For ScMn2BiO6 (R3), the aim is a maximum atomic spin moment of 4.236 μB within 0.005 μB. The strain along [0001] under uniaxial stress is varied, and each setting is calculated with LDA in CP2K 2026.2. Structural relaxation had been done separately, with PBEsol, prior to the calculations reported here. We were able to run the calculations at 0, +1.2, +2.4 and +3.6 %, and at no other settings.

A first calculation at 0 % gives a value of 4.198 μB.

With the first run at the extreme setting and its value too low, there is no room to move outward. The search proceeds with +1.2 % and obtains 4.235 μB.

The result is close enough to the target of 4.236 μB, and the search stops after two runs.